For MgSc4ZnSe8 (F-43m), we need the biaxial strain in the (001) plane at which its volume per atom comes to 24.80 Å³ within 0.04 Å³. We find it with MACE-MPA-0 runs in MACE. Only the settings -3, -2, -1 and 0 % are available for runs.

At −2 %, the first result is 24.49 Å³.

So far the result is too low. Given that stretching a crystal usually gives it more volume, 0 % is the natural next step, and it gives 24.93 Å³.

Next, a linear estimate: about −0.6 %. The nearest available setting is −1 %, and it gives 24.72 Å³.

Among the available settings, none meets 24.80 Å³ within the tolerance. The two neighbours −1 % and 0 % enclose it, with −1 % closest at 24.72 Å³. Linear interpolation between their results gives about −0.6 %.